Among 9 crystals that contain cobalt, a crystal with a mean nearest-neighbour distance of 2.3345 Å, within 0.0100 Å, is sought. Each candidate is calculated in turn with SevenNet-l3i5 using SevenNet 0.13.0.

Each candidate is listed below with its mean atomic mass, which is already known.

| candidate | mean atomic mass (u) |
|---|---|
| Ta2Co9Mo (R3m) | 82.4 |
| FeCoNiPd (P2/m) | 70.0 |
| Ti2Al5Co2Rh5 (P4mm) | 61.6 |
| CoNiF4 (Cmmm) | 32.3 |
| Co2WSi (Heusler) | 82.4 |
| Co2NiPtSi4 (Pm) | 60.5 |
| CoCu3Pt3 (Imm2) | 119.3 |
| TaCo6W (P-6m2) | 89.8 |
| AlFe2Co4Si (P4/nmm) | 50.3 |

As a guide, earlier data on crystals that contain cobalt show that the mean nearest-neighbour distance is mostly larger for those whose mean atomic mass is higher. The calculation for CoNiF4, chosen first, gives a mean nearest-neighbour distance of 2.0318 Å. The value lies below the target, so FeCoNiPd, whose mean atomic mass is higher at 70.0 u, is calculated next. It gives 2.5753 Å. From a straight line through the last two results, the target corresponds to a mean atomic mass of about 53.3 u. The nearest candidate left is AlFe2Co4Si, with 50.3 u. It gives 2.4343 Å. Outcome of the screening: no match. Expected range of mean atomic mass, from the results and the search rule: 32.3 u to 50.3 u. Untried candidates in that range: none. Closest computed value: 2.4343 Å, for AlFe2Co4Si.